The task is to pick, from 8 crystals of three elements, a crystal whose mean nearest-neighbour distance is 2.04 Å, within 0.04 Å. The mean nearest-neighbour distance is computed with PET-OMAD-S in UPET 0.3.1, one candidate after another. Here is the mean atomic mass of every candidate, which is already available.

```
candidate  structure  mean atomic mass (u)
Al10WMo         P312                 45.80
WMoN             R3m                 97.93
HfSi5N8          I-4                 30.78
Ge6SeS5        P-3m1                 56.25
Ca3CdHg2       P-3m1                105.64
Zn2SO         P4/mmm                 44.70
BaSrHg10      P6/mmm                185.90
BaNi2As2        C2/m                 80.91
```

To choose the next candidate, it helps that for crystals of three elements a higher mean atomic mass has mostly gone with a larger mean nearest-neighbour distance in earlier results.

I started with HfSi5N8, whose mean nearest-neighbour distance comes out as 1.76 Å. Since the result is too low, I moved to a crystal with a higher mean atomic mass, namely Ge6SeS5 (56.25 u), which gives 2.68 Å. Drawing a straight line through the last two points, the target corresponds to a mean atomic mass near 38.53 u. The nearest remaining crystal is Zn2SO (44.70 u), which gives 2.29 Å. At this point there is nothing left to try. The rule we used, together with the values already in hand, puts the mean atomic mass of the wanted crystal between 30.78 u and 44.70 u, with 2.04 Å as the aim. None of the untried candidates has a value in that range. For reference, Zn2SO came closest at 2.29 Å.